Target: a work function of 3.541 eV for NbC (NiAs type), within 0.004 eV. Variable: thickness of a film with (10-10) faces. Method: PBE in the unnamed plane-wave code. The available settings are limited to 5.4, 10.8, 16.2 and 21.6 Å.

Run 1 at 5.4 Å yields 3.750 eV.

Run one sat at the edge of the available settings and came out too high. With one side left to search, 16.2 Å is next. Result: 3.532 eV.

Between 5.4 Å and 16.2 Å lies the target. At 10.8 Å the value is 3.543 eV.

The target is 3.541 eV, and this result is within tolerance. The search ends after three runs.